The task is to find a crystal among 10 crystals of space group P3m1 whose shear modulus is 136.0 GPa. A deviation of 2.0 GPa is allowed. We calculate one candidate after another with PET-OMat-S in UPET. We start from known values. The table shows the volume per atom of each candidate, taken from earlier calculations.

```
candidate   volume per atom (Å³)
Co5Ag6Ir                   14.72
Al3CoCu                    14.21
Al2GaSbAs2                 25.81
Co2NiSiGe                  12.38
FeNiPt                     13.06
FePdPt                     14.49
CoCu2Ag                    13.23
VMoSi2C4                   11.30
HfTiVN3                    10.12
Al2CS                      15.70
```

Earlier results for crystals of space group P3m1 show a trend. Those with a larger volume per atom mostly have a lower shear modulus. We use this to choose the next candidate.

1. The first candidate is Al3CoCu. Its shear modulus comes out as 76.5 GPa.
2. The result is below the target. The next candidate should have a smaller volume per atom. We take HfTiVN3, whose volume per atom is 10.12 Å³. It gives 137.3 GPa.

The value agrees with 136.0 GPa within the tolerance. So this crystal is the one we wanted.